# Setting the lattice parameter a of CrBrO (single layer) by variation of share of Br replaced by Cl

For CrBrO (single layer), the share of Br replaced by Cl is sought at which the lattice parameter a equals 3.33 Å to within 0.01 Å. The lattice parameter a is calculated with MACE-MPA-0 using MACE. It should be recorded that runs were possible at 0, 25, 50, 75 and 100 % and at no other settings.

At 100 %, the result was 3.26 Å. Because the first run was made at the extreme setting and its result was too low, the search can proceed in one direction only. The run at 75 % followed and gave 3.28 Å. Since the last step did not go far enough, 25 % was tried next. The result was 3.33 Å. The result agrees with the target of 3.33 Å within the tolerance, so no further runs are needed. The search took three runs.